The task: find one of 14 crystals with the wurtzite structure whose minimum direct gap is 3.86 eV, within 0.40 eV. We calculate candidates one by one with mBJ in VASP 6.6.1. The crystal structures come from an earlier relaxation with PBEsol.

We already know the mean atomic mass for each candidate:

| candidate | mean atomic mass (u) |
|---|---|
| BeO | 13 |
| BAs | 43 |
| MgO | 20 |
| GeC | 42 |
| CdS | 72 |
| GaSb | 96 |
| BP | 21 |
| AlN | 20 |
| InN | 64 |
| GaN | 42 |
| SiC | 20 |
| GaP | 50 |
| ZnO | 41 |
| BN | 12 |

For crystals with the wurtzite structure, earlier results link the two properties: when the mean atomic mass is higher, the minimum direct gap is mostly smaller. We choose candidates with this in mind. The search begins with CdS, at a minimum direct gap of 2.74 eV. The value falls short. We choose InN, whose mean atomic mass of 64 u is lower. The calculation yields 0.84 eV. The rule of thumb fails for InN. Its value moves the wrong way. The mean atomic mass explains only part of the trend. The search continues. We need a higher value, so we move to a lower mean atomic mass. ZnO has 41 u and gives 2.59 eV. The linear estimate gives a mean atomic mass of about 24 u. Of the crystals left, BP lies nearest, at 21 u. We get 3.59 eV. This is within the tolerance of the target, and the search stops after four runs.